The target is an effective electron mass of 1.0 mₑ, within 0.1 mₑ. The candidates are 11 crystals that contain silicon. They are calculated one after the other with rVV10 in the unnamed code.

The table lists the minimum direct gap of each candidate from earlier calculations.

```
candidate        structure  minimum direct gap (eV)
ScSiSe3                R-3                    1.307
Si4Sn4Te9S3             P1                    0.983
SiH22C16Br6N2F2        P-1                    2.053
SiBiTe3                R-3                    0.447
SiGeP2                P3m1                    1.250
In2SiS3                P-1                    1.736
SiGeS4              I4_1/a                    1.105
SiPS3                   Pc                    1.667
SiS2             CdI2 type                    1.892
ZnSi2H6             P2_1/c                    2.740
SiF4                  C2/c                    7.503
```

For crystals that contain silicon, minimum direct gap and effective electron mass mostly rise together in earlier results. A larger minimum direct gap thus points to a larger effective electron mass. This rule is limited to crystals that contain silicon. The first candidate is SiH22C16Br6N2F2. Its effective electron mass comes out at 2.2 mₑ. Too high. Next comes Si4Sn4Te9S3, whose minimum direct gap is smaller at 0.983 eV. Its result is 0.4 mₑ. By a linear estimate, the target corresponds to a minimum direct gap of about 1.340 eV. Among those left, ScSiSe3 (1.307 eV) is closest. The calculation gives 1.0 mₑ. The result matches the target within the tolerance. The search ends with this crystal after three runs.